# Screening crystals of space group Cm for a target effective electron mass

Which of 12 crystals of space group Cm has an effective electron mass of 0.17 mₑ, within 0.02 mₑ? The effective electron mass is calculated with r2SCAN in VASP, one candidate at a time.

For each candidate, the minimum direct gap from earlier calculations is as follows.

| candidate | minimum direct gap (eV) |
|---|---|
| Ag2HgSiTe3Se | 0.4 |
| Al2InBN4 | 2.5 |
| AlIn4Sb5 | 0.4 |
| AlGaIn2Sb4 | 0.4 |
| AlGa2SbAs2 | 1.0 |
| K2Na2H4SeS3 | 3.5 |
| MgZnCd4Te6 | 1.4 |
| Al2Ga2InAs5 | 1.3 |
| AlGaIn2Sb3As | 0.4 |
| CaMgMo2N6 | 0.5 |
| Mg3Cd2Te3Se2 | 1.9 |
| LaAl2Bi5O12 | 3.2 |

The choice is guided by earlier results for crystals of space group Cm: where the minimum direct gap is larger, the effective electron mass is mostly larger as well. First candidate: K2Na2H4SeS3, giving 0.37 mₑ. Since the value is too high, the search moves to a smaller minimum direct gap: Al2InBN4 (2.5 eV), giving 0.29 mₑ. By a straight line through the last two results, the target lies at a minimum direct gap of about 1.0 eV. AlGa2SbAs2 (1.0 eV) is nearest and yields 0.07 mₑ. A straight line through the last two results puts the target at a minimum direct gap of about 1.7 eV. Of those left, Mg3Cd2Te3Se2 comes nearest (1.9 eV) and gives 0.18 mₑ. The result is within the tolerance, and this crystal is the one sought.